Using r2SCAN in VASP 6.6.1, I searched for the biaxial strain in the (001) plane at which the calculated mean nearest-neighbour distance of GeSnSeS3 (Ima2) equals 2.4774 Å to within 0.0010 Å. Calculations can be carried out only at the following settings: -1.5, 0, +1.5 and +3 %.

The first run, at -1.5 %, gave 2.4657 Å. It is known that stretching a crystal usually moves its atoms apart. As my value so far was too low, I moved to 0 %, where the calculation gave 2.4769 Å. With this value inside the tolerance, I stopped the search after two runs in total.